Our search covers 13 films with (100) faces. The target is an ionisation energy of 6.988 eV with a tolerance of 0.100 eV. Each step is one calculation with PBEsol in GPAW 26.7.0. These results rest on structures relaxed with PBE, which is another method than the one used here. Earlier calculations give the band gap of each candidate. The table below lists these values.

| candidate | crystal structure | film | band gap (eV) |
|---|---|---|---|
| YTaO4(100) | I-4m2 | 4.0 Å | 4.31 |
| Al2O3(100) | C2/m | 11.6 Å | 4.27 |
| Al4GaP5(100) | I-4 | 4.4 Å | 0.73 |
| In3SbAsP(100) | Imm2 | 8.9 Å | 0.60 |
| GaIn4As5(100) | Imm2 | 8.6 Å | 0.90 |
| ScGaO3(100) | C2/m | 6.3 Å | 3.52 |
| ZrHfTi2O8(100) | I-4m2 | 10.2 Å | 2.85 |
| Y2Si3N4O3(100) | P-42_1m | 3.8 Å | 2.58 |
| TiSiO4(100) | Cmmm | 6.3 Å | 2.96 |
| GaPSe4(100) | I-4 | 12.0 Å | 1.28 |
| Al4GaAs2P3(100) | Imm2 | 7.9 Å | 1.28 |
| GaIn2As3(100) | Imm2 | 8.5 Å | 0.93 |
| HfTiO4(100) | P-42_1m | 9.5 Å | 2.83 |

Among films with (100) faces, a larger band gap has mostly gone with a higher ionisation energy in earlier results. This helps us decide which candidate to try.

1. First in line is GaPSe4(100). The calculated ionisation energy is 5.857 eV.
2. The value is below the target. We therefore choose Y2Si3N4O3(100), which has a larger band gap of 2.58 eV, and obtain 5.084 eV.
3. With Y2Si3N4O3(100) we moved away from the target, not toward it. The band gap is a guide, not a rule, so the search continues. We are below the target, so the next crystal should have a larger band gap. YTaO4(100) fits, with 4.31 eV, and gives 7.053 eV.

That is close enough to 6.988 eV, and the search ends with this crystal.